Finding the strain along [100] under uniaxial stress that gives P2Se3 (P2_1/c) a chosen band gap

The question is which strain along [100] under uniaxial stress brings the band gap of P2Se3 (P2_1/c) to 0.756 eV, within 0.007 eV. Calculations with PBE+D3(BJ) in GPAW 26.7.0 answer it. The set of possible settings is limited to -1.2, 0, +1.2 and +2.4 %.

At -1.2 %, the first result is 0.865 eV.

The first setting lay at the edge of the range. The resulting value was too high. The search could only continue in one direction. It continued with +1.2 %. The value there is 0.757 eV. The value falls inside the tolerance. The search took two runs in all.